Calculations with AM05 in SIESTA 5.4.2, one candidate at a time, are used to find which of 15 crystals that contain sulfur has a minimum direct gap of 2.456 eV, within 0.090 eV. The structures were not relaxed with the same method: that step was done earlier with PBEsol.

For each candidate, the mean atomic mass is known in advance. It is listed here.

```
candidate	mean atomic mass (u)
MgTiBi2S6 (R3)	68.25
Zn5Te2Se2S (R3m)	77.21
Zn2CdSeS2 (Imm2)	64.38
Zn2SeS (P3m1)	60.45
GaCuTeS (R3m)	73.23
ZnS (P6_3mc)	48.72
Cu2GeS3 (Cc)	49.32
MgTiIn2S6 (R3)	49.42
MgZn2S3 (I-4m2)	41.87
MgTiSb2S6 (R3)	50.81
HfSnS4 (Pc)	70.91
GaBiS3 (P2_1/m)	74.98
SiS2 (I-42d)	30.74
GaInS3 (Cc)	56.14
Zn4TeSe2S (P3m1)	72.39
```

We can be guided by a trend seen before in crystals that contain sulfur: those with a higher mean atomic mass mostly have a smaller minimum direct gap.

We start with Zn4TeSe2S. The calculation gives 0.491 eV. Too low. We therefore choose MgZn2S3, whose mean atomic mass is lower (41.87 u), and find 2.698 eV. A straight line through the last two results puts the target at a mean atomic mass of about 45.22 u. Of the remaining crystals, ZnS comes nearest (48.72 u), and it gives 2.488 eV. This is the crystal we were looking for, so the search ends after three runs.